At what share of W replaced by Fe does CoNiW2 (Pmmm) arrive at a volume per atom of 10.70 Å³, give or take 0.10 Å³? The search below answers this with PBEsol calculations in VASP 6.6.1. Runs are available at 0, 25, 50, 75 and 100 % and at no other settings.

The search begins at 50 %, where the result is 11.50 Å³. The result lies above the target. To find out which way to go, a second run is made at 100 %, and it gives 10.76 Å³. That is within the tolerance, so the search ends there, after two runs.